Find the share of Si replaced by Ge at which VW2Si6 (C2/m) has a lattice parameter a of 12.165 Å, within 0.010 Å. The runs use MACE-MPA-0 in MACE. We may compute the crystal at 0, 33.3, 50, 83.3 and 100 % and at no other setting.

At 0 %, the first run gives 11.956 Å. Result of the first run: too low, at the end of the range. Hence the search continues on the one remaining side, with 50 %, which gives 12.211 Å. By a straight line through the last two runs, the target lies at about 41 %. Running 33.3 %, the closest available, yields 12.140 Å. Neither 33.3 % nor 50 % is within the tolerance, although 12.165 Å lies between their results. Of the two, 33.3 % is closer, with 12.140 Å. Straight-line interpolation puts the target at about 39 %.